A screen of crystals of two elements for a chosen elastic constant C44

Using optB86b-vdW in VASP, the elastic constant C44 was computed candidate by candidate to find, among 8 crystals of two elements, one at 29.47 GPa within 2.00 GPa. Earlier calculations had provided the mean nearest-neighbour distance for every candidate, as summarised in the following table.

| candidate | structure | mean nearest-neighbour distance (Å) |
|---|---|---|
| YAs | rock salt | 2.895 |
| AlP | zinc blende | 2.377 |
| NbGe | rock salt | 2.628 |
| ThBi | CsCl type | 3.390 |
| ScN | zinc blende | 2.108 |
| CaPd | CsCl type | 3.023 |
| Ga2Au | antifluorite | 2.661 |
| SnBi | rock salt | 3.158 |

The selection relied on a trend observed earlier for crystals of two elements: where the mean nearest-neighbour distance was larger, the elastic constant C44 was mostly lower.

The first candidate was ScN, with a calculated elastic constant C44 of 68.95 GPa.

As the result was too high, YAs followed, with a larger mean nearest-neighbour distance of 2.895 Å. It gave 38.95 GPa.

A linear estimate based on the last two results gave a mean nearest-neighbour distance of about 3.144 Å. The candidate SnBi, with 3.158 Å, was closest and resulted in 11.48 GPa.

A linear estimate from the last two results indicated a mean nearest-neighbour distance of about 2.986 Å. The nearest remaining candidate, CaPd (3.023 Å), yielded 29.99 GPa.

This value fell within the tolerance, so the crystal was accepted and the search was concluded.